The search covers 9 crystals of space group P3m1. Target: a band gap of 0.442 eV, within 0.050 eV. Each candidate is calculated in turn, with PBE in Elk. Each candidate's mean atomic mass is listed below. No calculation is needed for it.

<table>
<tr><th>candidate</th><th>mean atomic mass (u)</th></tr>
<tr><td>Nb2WCN2</td><td>68.3</td></tr>
<tr><td>MgZnSe2</td><td>61.9</td></tr>
<tr><td>GaIn2P3</td><td>65.4</td></tr>
<tr><td>AlGa5P6</td><td>46.8</td></tr>
<tr><td>Hg2SeS</td><td>128.1</td></tr>
<tr><td>Zn2SeS</td><td>60.4</td></tr>
<tr><td>AuPd3SnBi</td><td>140.7</td></tr>
<tr><td>Al3SbAsP</td><td>51.4</td></tr>
<tr><td>Cd2SeS</td><td>84.0</td></tr>
</table>

The choice is guided by earlier results for crystals of space group P3m1. There, a higher mean atomic mass usually means a smaller band gap.

The search starts with Nb2WCN2. The result is 0.000 eV.

That is too low. The next candidate has a lower mean atomic mass: AlGa5P6, at 46.8 u. It gives 1.366 eV.

The linear estimate calls for a mean atomic mass near 61.3 u. The closest remaining candidate is MgZnSe2, with 61.9 u. The result is 1.548 eV.

Against expectation, MgZnSe2 moved the result away from the target. The mean atomic mass does not explain everything. To bring the value down, a crystal with a higher mean atomic mass is taken: GaIn2P3, at 65.4 u. Its result is 0.415 eV.

This is the crystal sought. The search ends after four runs.